The density of Sb (R-3m) depends on the biaxial strain in the (0001) plane. Target: 6.35 g/cm³, tolerance 0.01 g/cm³. Each run is a PBE+D3 calculation in CP2K. We can run at -2.4, -1.2, 0, +1.2 and +2.4 % and at no other setting.

Start at 0 %. Result: 6.43 g/cm³. Current result: too high. From physics, stretching a crystal usually lowers its density. So the search moves to +2.4 %. Result: 6.28 g/cm³. By a straight line through the last two results, the target lies at about +1.3 %. Closest setting: +1.2 %. It gives 6.35 g/cm³. That meets the target of 6.35 g/cm³ within the tolerance. No further runs are needed.